# Search over shear strain between [100] and [010] for a target mean nearest-neighbour distance in GaAlSb2 (Cm)

The question here is at which shear strain between [100] and [010] the mean nearest-neighbour distance of GaAlSb2 (Cm) reaches 2.653 Å, within 0.001 Å. We answer it with calculations using PET-MAD-S 1.6 in UPET. Keep in mind that runs exist for 0, +2.25, +4.5 and +6.75 % only.

The search begins with a run at 0 %. The result is 2.666 Å. With the first run at the edge of the range and its value too high, there is just one direction left. We continue with +2.25 % and obtain 2.663 Å. That moved in the right direction but fell short, so we go on to +4.5 % and get 2.658 Å. Drawing a straight line through the last two results, we expect the target at about +6.8 %. The run at +6.75 %, the nearest setting we can use, gives 2.653 Å. The result lies within the tolerance, and no further runs are needed.